I want the biaxial strain in the (0001) plane at which ScAlO3 (R3c) has an effective hole mass of 1.056 mₑ, to within 0.008 mₑ. To find it, I run PBE calculations in SIESTA. I can only carry out calculations at 0, +1, +2 and +3 % and at no other setting.

A first run at +2 % yields 1.006 mₑ. The value is below the target. To learn which direction raises it, I run a second point at +1 % and get 1.054 mₑ. I am now within the tolerance of the target and stop after two runs.